### Screening crystals that contain scandium for a target mean nearest-neighbour distance

This search looks for a crystal with a mean nearest-neighbour distance of 2.5240 Å, within 0.0300 Å, among 13 crystals that contain scandium. Each candidate is calculated separately with MACE-MPA-0 as implemented in MACE.

The mean atomic mass of each candidate is already known and is listed below.

| candidate | structure | mean atomic mass (u) |
|---|---|---|
| ScAgS2 | R3m | 54 |
| Sc12MnCoTe4 | P-62m | 65 |
| Sc6TiAlN8 | Fm-3m | 29 |
| Sc6NiTe2 | P-62m | 65 |
| La2YScO6 | P2_1/c | 51 |
| ScAgO3 | P6_3cm | 40 |
| Sc5AlN6 | C2/m | 28 |
| ScNbO4 | P2_1 | 34 |
| NaScZr2O6 | I-42m | 35 |
| LuSc5Ta2O14 | C2 | 45 |
| Sc3GaO6 | R3 | 30 |
| ScBN2 | R3m | 21 |
| Y3Sc2GaN6 | C2/m | 43 |

Earlier results show that for crystals that contain scandium the mean nearest-neighbour distance is mostly larger when the mean atomic mass is higher. The choice of candidates follows this trend. Y3Sc2GaN6 is calculated first. Its mean nearest-neighbour distance is 2.2750 Å. This is below the target, so a crystal with a higher mean atomic mass is taken next: ScAgS2, with a mean atomic mass of 54 u. It gives 2.5313 Å. The value is within the tolerance of the target, so this is the crystal that was looked for, and two runs were needed.